I looked for a crystal among 12 crystals of space group I-4 that contain tellurium with an elastic constant C12 of 31.3 GPa, give or take 0.4 GPa. Each candidate was calculated in turn with PET-OMat-S in UPET 0.3.1.

From earlier calculations I have the formation energy for every candidate:

| candidate | formation energy (eV/atom) |
|---|---|
| ZnAu2GeTe4 | −0.16 |
| Zn2CdHgTe4 | −0.39 |
| Be4HgTe5 | −0.31 |
| GaCuHg2Te4 | −0.22 |
| NaAl2AgTe4 | −0.51 |
| ZnAgAuGeTe4 | −0.18 |
| CdCuAgSiTe4 | −0.18 |
| MgCu2GeTe4 | −0.27 |
| Mg4HgTe5 | −0.73 |
| ZnAg2GeTe4 | −0.20 |
| ZnCuAgSiTe4 | −0.17 |
| Zn4HgTe5 | −0.41 |

For crystals of space group I-4 that contain tellurium, earlier results point to a pattern: a higher formation energy usually comes with a higher elastic constant C12. That is what I went by here.

I started with Mg4HgTe5, which gives 25.8 GPa.

Since the result is below the target, I picked Zn4HgTe5, with a higher formation energy of −0.41 eV/atom. Its result is 27.7 GPa.

To bring the value up I chose MgCu2GeTe4, with a higher formation energy (−0.27 eV/atom). It gives 36.9 GPa.

Linear estimate: formation energy of about −0.36 eV/atom. Nearest candidate left: Zn2CdHgTe4 (−0.39 eV/atom), result 31.3 GPa.

With 31.3 GPa, Zn2CdHgTe4 reaches the target of 31.3 GPa. I needed four runs.